# Density across crystals of space group Pm-3 and the search for a target value

Among 13 crystals of space group Pm-3, I looked for one with a density of 19.23 g/cm³ to within 0.40 g/cm³. The calculations were done with PBEsol in the unnamed code, one candidate at a time.

For every candidate the mean atomic mass is already available, as shown in the following table.

| candidate | mean atomic mass (u) |
|---|---|
| IrW7 | 184.9 |
| TaW7 | 183.5 |
| Nb6AlAu | 97.7 |
| V6AlSn | 56.4 |
| NbW7 | 172.5 |
| Nb6AlGa | 81.8 |
| V6SnSb | 68.3 |
| RhIrW6 | 174.8 |
| V6SnPb | 78.9 |
| IrMo7 | 108.0 |
| RhIrMo6 | 108.9 |
| Ta7Ir | 182.4 |
| Nb6BiSb | 111.0 |

Among crystals of space group Pm-3, a higher mean atomic mass has mostly gone with a higher density in earlier results. That helped decide which candidate to try.

The first calculation, for IrW7, gave 19.67 g/cm³.

Since the result is above the target, I moved to a lower mean atomic mass and took Ta7Ir (182.4 u), which gave 17.48 g/cm³.

Too low, so the search moved to a higher mean atomic mass. The next candidate, TaW7 with 183.5 u, gave 18.83 g/cm³.

That matches the target of 19.23 g/cm³ within the tolerance, so this is the crystal I was looking for. It took three runs to find it.